This protocol describes a search for the biaxial strain in the (0001) plane at which the density of Hf4AlN3 (P6_3/mmc) equals 11.776 g/cm³ within 0.010 g/cm³. All runs use PBE in VASP. Keep in mind that calculations are possible at 0, +0.5, +1 and +1.5 % and at no other settings.

We begin with 0 %, which yields 11.843 g/cm³. Known from physics: stretching a crystal usually lowers its density. With the current value too high, the search moves to +1 % and obtains 11.696 g/cm³.

A straight line through the last two runs reaches the target at about +0.46 %. The nearest available setting is +0.5 %, which gives 11.772 g/cm³. The target is reached within the tolerance after three runs, and the search is complete.